Films that contain arsenic: looking for a chosen work function

Here the task is to find, among 10 films that contain arsenic, a crystal whose work function is 4.7 eV, with a tolerance of 0.1 eV. Each candidate is calculated separately with PBEsol, running SIESTA.

The table below lists the mean nearest-neighbour distance of every candidate, taken from earlier calculations.

| candidate | crystal structure | film | mean nearest-neighbour distance (Å) |
|---|---|---|---|
| HfGaNi2As(100) | I4mm | 5.7 Å | 2.3821 |
| BaRh2As2(101) | I4/mmm | 11.5 Å | 2.5853 |
| K2Sn2BiAs(10-10) | – | 7 Å, Bi at the surface | 2.9506 |
| MnNiAs2(11-20) | – | 7 Å, Mn at the surface | 2.3977 |
| Li4NiPdAs4(100) | C2/m | 18.9 Å | 2.5271 |
| CaCo2SiAs(101) | – | 7 Å, Si at the surface | 2.3263 |
| NiAs2(001) | Pnnm | 5.4 Å | 2.2715 |
| BaMn2AsP(101) | – | 7 Å, As at the surface | 2.4617 |
| CuAsS(001) | Pnma | 8.2 Å | 2.2237 |
| CoNiAs2(001) | Pnnm | 12.7 Å | 2.3328 |

Among films that contain arsenic, a larger mean nearest-neighbour distance has mostly gone with a smaller work function in earlier results, so I let that steer the search.

For BaMn2AsP(101), the first candidate, I find 3.9 eV. That is too low, so I turn to a crystal with a smaller mean nearest-neighbour distance: NiAs2(001), at 2.2715 Å. It gives 4.8 eV. This is close enough to the target of 4.7 eV, so I stop here with this crystal after two runs.